Which of 15 crystals of space group P3m1 that contain phosphorus has a maximum zone-centre phonon frequency without LO shift of 769.0 cm⁻¹, within 20.0 cm⁻¹? To find out, the maximum zone-centre phonon frequency without LO shift is calculated with PET-MAD-S 1.6 in UPET 0.3.1 for one candidate at a time. As a starting point, the bulk modulus of each candidate is taken from earlier calculations and shown in the table.

| candidate | bulk modulus (GPa) |
|---|---|
| Ga5In3P8 | 73.14 |
| AlGa2PN2 | 143.79 |
| In4AsP3 | 62.91 |
| AlIn5As2P4 | 58.76 |
| Ga2InSbP2 | 59.25 |
| MgZn2AsP | 71.96 |
| Al6AsP5 | 77.60 |
| Ga5InP6 | 75.36 |
| YZnAgP2 | 84.76 |
| Ga3P2N | 100.76 |
| B8Sb3As2P3 | 135.08 |
| In4Sb2AsP | 50.49 |
| AlGa4InP6 | 76.75 |
| GaB2P3 | 126.36 |
| GaIn2As2P | 60.53 |

For crystals of space group P3m1 that contain phosphorus, earlier results link a higher bulk modulus to a higher maximum zone-centre phonon frequency without LO shift in most cases. The choice of the next candidate follows this rule.

1. The first candidate is In4AsP3, whose maximum zone-centre phonon frequency without LO shift comes out at 328.0 cm⁻¹.
2. Being too low, the value points to a higher bulk modulus. Accordingly, B8Sb3As2P3 (135.08 GPa) is calculated next, giving 775.9 cm⁻¹.

Since this falls within the tolerance, the search is complete and this crystal is the answer.